Search over pressure for a target lattice parameter a in LuZrAu3Pt (Cm)

The search described below seeks the pressure at which LuZrAu3Pt (Cm) has a lattice parameter a of 9.403 Å, within 0.010 Å, with every run done with PET-MAD-S 1.6 in UPET. Runs are available at 0, 4, 8 and 16 GPa and at no other settings, which means the setting in question can only be one of these.

Starting at 0 GPa, the calculation gives 9.476 Å. It is known that pressure usually shortens the lattice parameters. With the current value too high, this pointed the search toward 4 GPa, and the run there gave 9.408 Å. This lies within the tolerance, so the search ends here after two runs.